### Volume per atom of Ge (P6_3/mmc) as a function of strain along [11-20] under uniaxial stress

The task is to find the strain along [11-20] under uniaxial stress at which the volume per atom of Ge (P6_3/mmc) reaches 24.097 Å³, within 0.020 Å³. PET-OMat-S calculations in UPET provide the answer. We can run calculations only at 0, +0.8, +1.6 and +2.4 %.

A first calculation at 0 % returns 23.963 Å³.

The current result is too low, and stretching a crystal usually gives it more volume. The search therefore tries +1.6 % next and obtains 24.210 Å³.

The linear estimate from the last two runs puts the target near +0.87 %. We run the closest setting, +0.8 %, and get 24.084 Å³.

The result lies within the tolerance, which ends the search after three runs.